The question was which of 12 crystals that contain lutetium has a minimum direct gap of 3.0 eV, within 0.1 eV. We calculated the minimum direct gap for one candidate at a time with PBE in FLEUR. Structure relaxation had been done in advance, with PBEsol. Each candidate's mean atomic mass was available before the search:

| candidate | structure | mean atomic mass (u) |
|---|---|---|
| LuYAl2O6 | Fm-3m | 41 |
| Lu3InN4 | P4/mmm | 87 |
| LuBi2BrO4 | P4/mmm | 92 |
| LuGa2BiO6 | P-3m1 | 62 |
| LuYAl2O6 | P4/mmm | 41 |
| Lu2O3 | R-3c | 80 |
| LuAgS2 | I4_1/amd | 87 |
| LuTaO4 | Cmmm | 70 |
| LuSc2AlO6 | P-6m2 | 39 |
| LuNbPb2O6 | Fm-3m | 78 |
| LuNbO4 | P-4m2 | 55 |
| LuTlTe2 | I4/mcm | 159 |

For crystals that contain lutetium, earlier results indicated that the minimum direct gap is mostly smaller where the mean atomic mass is higher. The choice was guided by this.

First calculated was LuAgS2, with a minimum direct gap of 2.5 eV. This was too low, so a crystal with a lower mean atomic mass came next: LuTaO4, whose mean atomic mass is 70 u. It gave 2.8 eV. From a linear estimate through the last two results, the target lay near a mean atomic mass of 59 u. Of the candidates left, LuGa2BiO6 came closest with 62 u. It gave 2.3 eV. Against the rule of thumb, LuGa2BiO6 took the result further from the target. The mean atomic mass alone did not decide it, and we continued. Since the result was too low, we chose LuYAl2O6 (Fm-3m), with a lower mean atomic mass (41 u). Its result was 3.0 eV. The result was within the tolerance, and the search ended with this crystal.